Our goal is a crystal with an effective electron mass of 0.707 mₑ, allowing 0.020 mₑ either way. There are 12 crystals of space group R-3m to choose from, and each calculation, done with r2SCAN in VASP, covers one of them.

We start from the band gap of the candidates, which earlier calculations provide:

```
candidate    band gap (eV)
PbSb2O6              2.963
Ca2HgB2O6            1.681
ScAuO2               2.213
NaBiSe2              1.474
SnCO4                2.356
Li4BrN               2.186
AuIrSe2              0.835
TiSn3S8              0.875
Cs4GeSnCl12          2.848
Rb4HgP2              1.055
LuAgO2               2.486
KNaI2                4.455
```

For crystals of space group R-3m, earlier results show the band gap and the effective electron mass mostly rising together, so a larger band gap suggests a larger effective electron mass. That guides our choice.

1. The first candidate is Li4BrN. Its effective electron mass comes out as 0.403 mₑ.
2. Being below the target, the result points to a larger band gap. For Cs4GeSnCl12 (band gap 2.848 eV), the calculation gave 0.695 mₑ.

The result is close enough, so the search can stop here with this crystal.